Target: a volume per atom of 25.321 Å³ for ZnCd5Se3S3 (P3m1), within 0.040 Å³. Parameter: biaxial strain in the (10-10) plane. Method: Stillinger-Weber in LAMMPS. Runs are limited to -2.25, -1.5, -0.75 and 0 %.

The search starts at -2.25 %, with a result of 24.541 Å³. Given that the present value is too low and that stretching a crystal usually gives it more volume, the appropriate next setting is -1.5 %. It gives 24.792 Å³. A linear estimate from the last two points puts the target near +0.08 %. The run at 0 %, the closest available setting, gives 25.304 Å³. This is within the tolerance, and the search ends.